For Ta3VW2N6 (Pmm2), the biaxial strain in the (001) plane giving a density of 13.7 g/cm³, within 0.1 g/cm³, was sought. The runs used PBEsol in VASP 6.6.1. Runs were available for -1.5, 0, +1.5 and +3 %, and only for these.

Starting at 0 %, the calculation returned 14.3 g/cm³. +1.5 % was run next and gave 14.0 g/cm³. It lay on the side indicated by physics, since stretching a crystal usually lowers its density and the value so far had been too high. A linear estimate from the last two runs put the target at about +3.0 %. The run was made at +3 %, the closest setting available, and gave 13.7 g/cm³. The search ended here, since the result was within the tolerance.